Selecting from films with (11-20) faces by ionisation energy

This entry records a search among 14 films with (11-20) faces for one with an ionisation energy of 5.42 eV, within 0.07 eV. Candidates are calculated one after another with RPBE+D3, using GPAW. All structures used here had previously been relaxed with PBEsol.

The band gap of each candidate, known from earlier calculations, is listed below.

```
candidate        crystal structure             film  band gap (eV)
GaIn2Sb3(11-20)               P3m1            9.0 Å          0.801
AlAs(11-20)               wurtzite            8.0 Å          1.717
Ag2IBr(11-20)                  R3m            6.7 Å          2.037
GaInSbN(11-20)                P3m1            7.7 Å          0.223
KSr2AsI2(11-20)              P-6m2            9.0 Å          0.801
GaP(11-20)                wurtzite           11.5 Å          1.597
Sn(11-20)                      R-3  7.0 Å, H-capped          0.828
CdSiCS(11-20)                 P3m1           10.0 Å          0.910
GaAlAs2(11-20)                 R3m            8.0 Å          1.127
Al2SbP(11-20)                 P3m1           12.3 Å          0.886
GaInAsN(11-20)                P3m1            7.5 Å          0.665
CdZnS2(11-20)                  R3m            7.9 Å          2.142
SrPbF4(11-20)                 R-3m            8.3 Å          4.861
SrCaF4(11-20)                 R-3m            5.9 Å          5.124
```

For films with (11-20) faces, previous results suggest that the ionisation energy is mostly higher when the band gap is larger, and the candidates are chosen with this in mind.

First, SrCaF4(11-20) is calculated: 6.18 eV. As the result is too high, the search moves to a smaller band gap, choosing SrPbF4(11-20) (4.861 eV). This gives 5.98 eV. Since this lies above the target, the next candidate is CdZnS2(11-20), with a smaller band gap of 2.142 eV. It gives 5.95 eV. The value is above the target. The next candidate has a smaller band gap: CdSiCS(11-20), at 0.910 eV, which gives 4.66 eV. The last two results, joined by a straight line, reach the target at a band gap of approximately 1.636 eV. The next candidate is therefore GaP(11-20) (1.597 eV), giving 5.35 eV. This is the crystal being sought, so the search ends here.